Finding the share of Ga replaced by Al that gives GaAs (wurtzite) a target band gap

At what share of Ga replaced by Al does the band gap of GaAs (wurtzite) come to 1.63 eV, within 0.04 eV? To find out, we ran MS2 calculations in GPAW 26.7.0 at several settings. The calculations can only be carried out at 0, 16.7, 50, 83.3 and 100 %, so the answer has to come from among these settings.

The search begins at 16.7 %, where the value is 1.00 eV.

Since the value is too low and one point alone gives no direction, we try 0 % next, which yields 0.85 eV.

Fitting a straight line through the two most recent results gives about 87 %, and the nearest setting, 83.3 %, yields 1.71 eV.

Since the results at 16.7 % and 83.3 % bracket the target, we try 50 %, which lies between them, and get 1.50 eV.

We have to stop here without a match. The settings 50 % and 83.3 % sit next to each other, and their results bracket the target of 1.63 eV, but both miss it by more than the tolerance allows. The better one is 83.3 %, at 1.71 eV, and a straight line between them crosses the target near 71 %.